Finding a crystal with a chosen minimum direct gap among crystals with the half-Heusler structure

Among 9 crystals with the half-Heusler structure, we search for one whose minimum direct gap is 2.3 eV within 0.1 eV. The candidates are calculated one by one with PBE, using ABINIT.

We start from results that are already available. Earlier calculations give the following values of volume per atom for the candidates.

| candidate | volume per atom (Å³) |
|---|---|
| YNiSb | 21.487 |
| ZrNF | 11.762 |
| NaLiS | 20.126 |
| ScNiSb | 19.098 |
| ZrCoBi | 20.135 |
| HgHF | 13.941 |
| CaMgGe | 26.116 |
| KNaO | 18.919 |
| LuNiSb | 20.590 |

In crystals with the half-Heusler structure, as earlier results show, the minimum direct gap mostly decreases as the volume per atom becomes larger. This served as our guide in the search.

Our first candidate, LuNiSb, gives a minimum direct gap of 1.1 eV. The last result falls short, so we go to HgHF, where the volume per atom is smaller (13.941 Å³). The calculation gives 1.4 eV. Since the value is too low, the next choice is ZrNF, with a smaller volume per atom of 11.762 Å³. Its result is 3.7 eV. It is worth recording how this search ended. The runs completed so far, read alongside the search rule, indicate that the crystal we are looking for should have a volume per atom between 11.762 Å³ and 13.941 Å³. None of the remaining candidates lies in that window, so the search closes without a result. Of the crystals computed, HgHF came closest, with 1.4 eV.